# Biaxial strain in the (110) plane as a handle on the density of SrAl4 (I4/mmm)

The task is to find the biaxial strain in the (110) plane that brings the density of SrAl4 (I4/mmm) to 2.856 g/cm³, within 0.009 g/cm³, using PBEsol in GPAW. Here the choice is fixed in advance: a run is possible at -1.5, 0, +1.5 and +3 % and at no other setting.

We start at 0 % and get 2.971 g/cm³. Here is the reasoning. The value is too high, and stretching a crystal usually lowers its density. Following that, we pick +1.5 % and get 2.910 g/cm³. From a linear estimate based on the last two runs, the target should be near +2.8 %, so the next run is at +3 %, the nearest available, giving 2.850 g/cm³. Here the result is inside the tolerance, and the search is done after three runs.